**Crystals of space group Immm with a given volume per atom**

Which of 15 crystals of space group Immm has a volume per atom of 10.49 Å³, within 0.60 Å³? The volume per atom is calculated for one candidate at a time with PBE+U in VASP. The mean atomic mass of each candidate is already known:

| candidate | mean atomic mass (u) |
|---|---|
| Gd4Ho8Co5Bi | 136.23 |
| NdEu2Cd11 | 120.33 |
| Sr3Mn2O5 | 45.27 |
| LaGdCu2Ge4 | 89.22 |
| Ba3Fe2O5 | 60.37 |
| Gd3Ga8Au3 | 115.75 |
| GdTbPt2Si4 | 102.34 |
| GdAl6Fe6 | 50.32 |
| Gd3Ni4Si2P2 | 74.97 |
| BaSrMn4O8 | 40.91 |
| Mg2CoO3 | 25.92 |
| GdZn2In4Cu6 | 86.81 |
| MnZn2O3 | 38.95 |
| Mn3Fe4PbO12 | 39.37 |
| Sr2Ni3O5 | 43.13 |

For crystals of space group Immm, earlier results indicate that the volume per atom mostly rises with the mean atomic mass: a higher mean atomic mass usually means a larger volume per atom. This informs the selection. The first candidate, Sr2Ni3O5, gives a volume per atom of 12.61 Å³. Too high, so the search turns to a lower mean atomic mass, choosing MnZn2O3 (38.95 u), which gives 10.60 Å³. MnZn2O3 meets the target of 10.49 Å³ with 10.60 Å³, after two runs.